We're looking among 10 crystals of two elements for one with a minimum direct gap of 7.2 eV, give or take 0.3 eV. Each candidate is calculated with PBEsol+D3(BJ) in VASP, one after the other. We start with the mean atomic mass, which is known for all of them.

```
candidate,mean atomic mass (u)
MgI2 (P6_3/mmc),92.7
BaF2 (fluorite),58.4
BeO (P4_2/mnm),12.5
GaSe (P6_3/mmc),74.3
SnO2 (R32),50.2
SiC (P6_3mc),20.0
AlSb (zinc blende),74.4
InSe (P6_3/mmc),96.9
MgTe (rock salt),76.0
CdSe (wurtzite),95.7
```

Earlier results for crystals of two elements show that those with a higher mean atomic mass mostly have a smaller minimum direct gap. That gives us a way to choose the next candidate.

So we try CdSe first, and the minimum direct gap is 0.6 eV.

Since that's too low, we look for a lower mean atomic mass. For SiC the mean atomic mass is 20.0 u, and the result is 3.0 eV.

The result is below the target, so we pick a crystal with a lower mean atomic mass, namely BeO at 12.5 u, and get 7.2 eV.

This is close enough to the target of 7.2 eV, so the search can stop with this crystal.